We seek the biaxial strain in the (11-20) plane at which GeTe (R3m) has a minimum optical phonon frequency of 76.30 cm⁻¹, to within 0.90 cm⁻¹, and we use PBEsol in VASP to find it. Our calculations admit no settings other than -1.5, -1, -0.5 and 0 %.

The search opens with a run at 0 %. It yields 78.21 cm⁻¹. With the first run at the outermost setting and its value too high, all remaining settings lie on a single side. The calculation therefore continues with −0.5 %, which yields 73.71 cm⁻¹. The settings −0.5 % and 0 % are neighbours, and the target 76.30 cm⁻¹ lies between their results, yet neither result falls within the tolerance. The closer of the two is 0 %, with 78.21 cm⁻¹. A straight line between the two results reaches the target at about −0.21 %.